For AgSn2 (fluorite), I'm looking for the thickness of a film with (111) faces that gives a mean nearest-neighbour distance of 2.9044 Å ± 0.0009 Å, using PET-OMat-S in UPET 0.3.1. The settings we could run are 3.9, 7.9, 11.8 and 15.7 Å. Nothing in between was computed.

Starting at 3.9 Å gives 2.8926 Å. First run: an extreme setting, and the value is too low. There is nothing further out in that direction, so the search moves the other way. 11.8 Å gives 2.9050 Å. That meets the target of 2.9044 Å within the tolerance. The search is finished.